Finding the biaxial strain in the (100) plane that gives TiVGe2 (Pmm2) the in-plane stress I want

Which biaxial strain in the (100) plane brings the in-plane stress of TiVGe2 (Pmm2) to -3.22 GPa, within 0.10 GPa, can be answered with PBEsol calculations in VASP 6.6.1, and that is what was done here. The choice is restricted to -3, -1.5, +1.5 and +3 %, since those are the only settings at which runs can be made.

Starting at +3 %, the calculation yields 7.33 GPa. At this point the result is too high. We know that more stretching needs more tensile stress, so the search moves to -1.5 %, and that run gives -2.83 GPa.

The direction was right, but the step was too small. Going further, to -3 %, yields -3.56 GPa. The search ends without a match. Between -3 % and -1.5 %, two adjacent settings, the result passes through -3.22 GPa, but neither falls within the tolerance. The nearer of the two is -3 %, giving -3.56 GPa, and a linear estimate places the target near -2.3 %.